# Searching crystals that contain niobium for a given density of states near the Fermi level

Among 11 crystals that contain niobium, one with a density of states near the Fermi level of 0.255 states/eV per atom, within 0.020 states/eV per atom, is wanted. Calculations with r2SCAN in VASP treat one candidate at a time. The structures used here come from an earlier relaxation with PBEsol. We know the mean atomic mass of all candidates beforehand. It is given in the table.

| candidate | mean atomic mass (u) |
|---|---|
| ZrHfNbN3 (I4mm) | 67.44 |
| Nb2Mo (Fmmm) | 93.92 |
| TiTaNbN3 (P3m1) | 60.62 |
| ZrNb2C3 (P-3m1) | 52.18 |
| TiNbAlC (P-3m1) | 44.94 |
| NbMo (P2/m) | 94.43 |
| TaNb2C3 (P-6m2) | 67.13 |
| SrCaNb2O6 (Fm-3m) | 40.95 |
| NbGaNi2 (Heusler) | 70.00 |
| ZrHfNb4 (F-43m) | 106.89 |
| NbO (Pm-3m) | 54.45 |

In earlier results for crystals that contain niobium, the mean atomic mass and the density of states near the Fermi level mostly rise together, so a higher mean atomic mass points to a higher density of states near the Fermi level. This rule informs the choice.

The first candidate is ZrHfNbN3. Its density of states near the Fermi level comes out as 0.340 states/eV per atom. This is too high, so a crystal with a lower mean atomic mass comes next. It is TiTaNbN3, with a mean atomic mass of 60.62 u, and it gives 0.401 states/eV per atom. For TiTaNbN3, the value moved the wrong way. So the mean atomic mass does not decide the matter alone. The search proceeds. Since the value is too high, the next candidate should have a lower mean atomic mass. For ZrNb2C3 (52.18 u), the result is 0.283 states/eV per atom. Too high a result points to a crystal with a lower mean atomic mass. The choice is TiNbAlC, with 44.94 u. It yields 0.284 states/eV per atom. Contrary to the rule of thumb, TiNbAlC takes the result further from the target. Other factors besides the mean atomic mass must play a part. We go on. Since the value is too high, the next candidate should have a lower mean atomic mass. For SrCaNb2O6 (40.95 u), the result is 0.242 states/eV per atom. The tolerance is satisfied. The search ends with this crystal.